## Biaxial strain in the (11-20) plane required for a given density of HfTiN2 (P-6m2)

The aim is to find the biaxial strain in the (11-20) plane at which the density of HfTiN2 (P-6m2) reaches 10.48 g/cm³, within 0.02 g/cm³. This is determined by calculations with PBEsol in VASP 6.6.1. Only the settings -3, -2, -1 and 0 % can be used for the runs.

The search was started at 0 %, where a value of 10.19 g/cm³ was obtained.

It is known that stretching a crystal usually lowers its density. Because the current value is too low, −2 % was chosen next, and it yielded 10.49 g/cm³.

The target of 10.48 g/cm³ is thereby met within the tolerance, and the search was stopped.

An exact value of 10.48 g/cm³ would be expected at approximately −1.93 %, by interpolation between the runs.